Finding the number of layers that gives Ge2SeS (Pmc2_1) a target minimum direct gap

The goal is the number of layers that brings the minimum direct gap of Ge2SeS (Pmc2_1) to 1.097 eV, within 0.020 eV. We calculate with rev-vdW-DF2 in Quantum ESPRESSO. For this question, the data set offers runs at 1, 2, 3 and 4 layers and nowhere else.

Starting at 1 layer, the calculation gives 1.419 eV. A value that is too high at the outermost setting leaves only one direction open. The search therefore tries 3 layers next and obtains 1.092 eV. This value falls within the tolerance of the target, so the search ends here after two runs.